This section determines, by LDA calculations in PySCF, the share of S replaced by Te that brings the band gap of CaS (rock salt) to 1.9 eV with a tolerance of 0.1 eV. Structural relaxation was carried out separately, with PBEsol, before the present calculations were run. It should be borne in mind that the workflow permits runs at 0, 25, 50, 75 and 100 % alone.

At 0 %, the starting point, the result is 2.2 eV.

Next is 50 %, which gives 1.6 eV. It was chosen because the first run, at an extreme of the range, gave a value above the target, so only one side of the range was left to search.

Fitting a straight line to the last two results puts the target at roughly 25 %. The closest setting that can be used is 25 %, and it gives 1.9 eV.

The target is reached to within tolerance, and the search ends.